## Na2TaNbO6 (Pmm2): determination of the pressure required for a specified lattice parameter a

The aim is to establish, by LAK calculations in VASP, the pressure at which the lattice parameter a of Na2TaNbO6 (Pmm2) equals 3.887 Å to within 0.003 Å. Runs are limited to 0, 3, 6, 9 and 12 GPa, and no intermediate settings are available.

We began at 0 GPa, which gives 3.953 Å. The value so far is too high. Since pressure usually shortens the lattice parameters, the next setting is 6 GPa, on the side this indicates. It gives 3.923 Å.

Drawing a straight line through the two most recent results puts the target near 13.2 GPa. At 12 GPa, the closest available setting, the result is 3.889 Å. This meets the target of 3.887 Å within tolerance. The search is complete after three runs.